### Search for the biaxial strain in the (10-10) plane that gives Sc2Al (P6_3/mmc) a target volume per atom

The question is at which biaxial strain in the (10-10) plane the volume per atom of Sc2Al (P6_3/mmc) reaches 20.78 Å³, within 0.02 Å³. Calculations with PET-OMAD-S in UPET answer it. Runs are possible only at the following settings: -0.5, 0, +0.5 and +1 %.

The first setting is 0 %. It yields 20.65 Å³.

Status: the value is too low. Known relation: stretching a crystal usually gives it more volume. Next setting: +1 %. Result: 20.94 Å³.

By a straight line through the last two points, the target lies near +0.45 %. +0.5 % is the nearest setting available. It yields 20.79 Å³.

The tolerance is met. The search concludes with three runs in total.